Screening films with (11-20) faces by ionisation energy

The question was which of 12 films with (11-20) faces reaches an ionisation energy of 5.62 eV within 0.05 eV, and we answered it by calculating one candidate at a time with PBE+D3 in CP2K 2026.2. We took structures that had already been relaxed with PBE.

Earlier calculations provide the band gap for the candidates, as summarised in the table.

| candidate | crystal structure | film | band gap (eV) |
|---|---|---|---|
| CsGeBr3(11-20) | R3m | 8.0 Å | 2.592 |
| Al2GaSb3(11-20) | P3m1 | 8.8 Å | 0.755 |
| GaInSbP(11-20) | R3m | 6.4 Å | 0.233 |
| GaAl3N4(11-20) | P3m1 | 4.7 Å | 1.794 |
| Al2Ga3As3P2(11-20) | R3m | 4.0 Å | 1.863 |
| GaInAsN(11-20) | R3m | 5.6 Å | 0.168 |
| LiMgH3(11-20) | R3c | 7.4 Å | 3.086 |
| InN(11-20) | wurtzite | 3.6 Å | 1.097 |
| K4ZnP2(11-20) | R-3m | 11.3 Å | 0.529 |
| Al4AsP3(11-20) | R3m | 5.9 Å | 0.342 |
| Ge5Sn(11-20) | P3m1 | 4.2 Å, H-capped | 1.652 |
| ZnAlInO4(11-20) | R3m | 8.2 Å | 1.635 |

For films with (11-20) faces, earlier results show a higher ionisation energy mostly where the band gap is larger, so this trend guides the search.

We started with GaAl3N4(11-20), which gives 5.45 eV. The value is below the target, and the next candidate therefore has a larger band gap. For Al2Ga3As3P2(11-20), with 1.863 eV, the result is 5.61 eV. This lies within the tolerance around the target of 5.62 eV, so this crystal is the one sought, found after two runs.